**Locating the pressure that yields a desired band gap for C (diamond)**

For C (diamond), we vary the pressure until the band gap matches 7.953 eV to within 0.010 eV, calculated with non-SCC DFTB in DFTB+ 25.1. The accessible settings are restricted to 0, 4, 8 and 12 GPa.

We start at 4 GPa and obtain 7.823 eV. This is too low, and one run does not show which direction raises it. A second run at 0 GPa gives 7.756 eV.

A linear estimate from the last two points places the target near 11.8 GPa. We run the closest setting, 12 GPa, and obtain 7.950 eV. The result is close enough to the target of 7.953 eV, so no further runs are needed.